Problem: find the biaxial strain in the (0001) plane for which the mean nearest-neighbour distance of In2Se3 (R-3m) is 2.7075 Å, within 0.0020 Å. Method: calculations with PBE+D3(BJ), carried out in VASP 6.6.1. Keep in mind that the crystal can be computed at -1.5, 0, +1.5 and +3 % only.

The first run, at +3 %, gives 2.7537 Å.
The value so far is too high. Since stretching a crystal usually moves its atoms apart, the next setting to try is 0 %, which gives 2.7213 Å.
From a straight line through the two latest points, the target should be near -1.3 %. At -1.5 %, the nearest possible setting, we get 2.7063 Å.
This is within the tolerance of the target, so the search ends here.